For Si3GeO8 (Cmmm), the biaxial strain in the (001) plane is sought at which the band gap equals 3.745 eV to within 0.030 eV. Each run uses PBEsol in VASP 6.6.1. Calculations are available only at -1.5, 0, +1.5 and +3 %.

At +1.5 %, the first run yields 3.678 eV.

This lies below the target, and the direction is not yet known. The second run, at −1.5 %, gives 4.045 eV.

The target lies between the results at −1.5 % and +1.5 %, so the next run is at 0 %, between the two. It gives 3.851 eV.

The search ends without a match. Settings 0 % and +1.5 % are neighbours and bracket 3.745 eV, yet both results fall outside the tolerance. The nearest result is 3.678 eV, from +1.5 %, and a straight line between the two gives the target at roughly +0.9 %.